In this example we had 12 crystals that contain silicon and wanted to find one with a minimum direct gap of 6.02 eV, within 0.07 eV. We calculated the minimum direct gap with PBE+D3(BJ) in SIESTA 5.4.2, one candidate at a time. All structures had been relaxed with PBE before we ran the calculations described here. For every candidate, the mean atomic mass was known in advance. It is given in the table below.

| candidate | structure | mean atomic mass (u) |
|---|---|---|
| Si7GeC8 | P3m1 | 23 |
| SiSnC2 | P3m1 | 43 |
| SiO2 | C222_1 | 20 |
| MgZn3Si2Sn2N8 | C2 | 39 |
| SiGe5N8 | R-3m | 36 |
| Si2GeN4 | Cc | 26 |
| SnSiO4 | I4_1md | 35 |
| SiGeN2O | Cm | 29 |
| Si3Ge3N8 | C2 | 30 |
| Zn2SiO4 | I-42d | 32 |
| Na4SiGeO6 | Cm | 24 |
| SiC | R3m | 20 |

Our choice was guided by earlier results for crystals that contain silicon. In those, a higher mean atomic mass had mostly come with a smaller minimum direct gap. The first candidate was Si3Ge3N8, and its minimum direct gap came out as 2.89 eV. Since the value was too low, the next candidate needed a lower mean atomic mass. We took SiO2 (20 u), which gave 5.99 eV. This crystal met the target of 6.02 eV within the tolerance, so we stopped.